**Log: maximum atomic spin moment of TaCrN2 (P4/mmm) as a function of biaxial strain in the (001) plane**

I am searching for the biaxial strain in the (001) plane that brings the maximum atomic spin moment of TaCrN2 (P4/mmm) to 2.564 μB, within 0.020 μB. Each run is a PBEsol calculation in GPAW 26.7.0. I can only run the calculations at 0, +1.5, +3 and +4.5 %.

Starting at +1.5 %, I get 2.345 μB. That falls short of the target. I needed a second point to see the direction and took +4.5 %: 2.571 μB. This is within tolerance, so the search ends after two runs. Interpolated between the runs, the setting for exactly 2.564 μB is about +4.41 %.